**Tuning the in-plane stress of Si2GeSn3N8 (Pm) through the biaxial strain in the (010) plane**

It is to be determined at which biaxial strain in the (010) plane an in-plane stress of -4.0 GPa ± 0.5 GPa is obtained for Si2GeSn3N8 (Pm). PBE calculations are run in VASP 6.6.1 for this. No settings other than -1.6, -0.8, +0.8 and +1.6 % are accessible for the runs.

The search is started at +1.6 %, where 5.1 GPa results. It is known that more stretching needs more tensile stress. With the current value too high, the search was therefore moved to +0.8 %, which gave 2.6 GPa. Linear estimation from the last two runs points to about -1.31 %, so -1.6 % is used as the nearest setting. This yields -5.2 GPa. Between -1.6 % and +0.8 % the target is crossed, so -0.8 % is calculated next, with -2.6 GPa as the result. The search ends without a setting inside the tolerance. Of the two neighbouring settings -1.6 % and -0.8 %, whose results enclose the target of -4.0 GPa, the closer one is -1.6 %, at -5.2 GPa. Linear interpolation between them places -4.0 GPa at about -1.23 %.